Dependence of the lattice parameter a of KZnF3 (cubic perovskite) on pressure

This search addresses the pressure at which KZnF3 (cubic perovskite) attains a lattice parameter a of 3.91 Å (tolerance 0.01 Å), using GPAW at the r2SCAN level. No settings other than 0, 3, 6 and 12 GPa were available for the calculations.

The search is started at 0 GPa, where 4.05 Å is obtained. Because pressure usually shortens the lattice parameters and the current value was too high, 3 GPa was chosen for the next run, giving 4.00 Å.

Linear estimation based on the last two runs gives a setting of about 8.4 GPa. The run at 6 GPa, the closest available, results in 3.96 Å. The target is estimated at roughly 9.7 GPa by a straight line through the last two points. The calculation is performed at the nearest available setting, 12 GPa, giving 3.90 Å. The tolerance is therefore satisfied, and the search was completed after four runs.

The runs are summarized below in chronological order.

```
pressure (GPa),a (Å)
0,4.05
3,4.00
6,3.96
12,3.90
```